Target: a lattice parameter c of 15.234 Å ± 0.020 Å for Y2GaInS6 (P-6m2). Runs with r2SCAN in VASP 6.6.1 vary the pressure until the target is met. Runs are possible only at 0, 1.5, 3, 4.5 and 6 GPa.

The first run, at 0 GPa, gives 15.345 Å.
Because pressure usually shortens the lattice parameters, a value that is too high calls for a step toward 1.5 GPa. That run yields 15.245 Å.
This meets the target of 15.234 Å within the tolerance, and the search stops.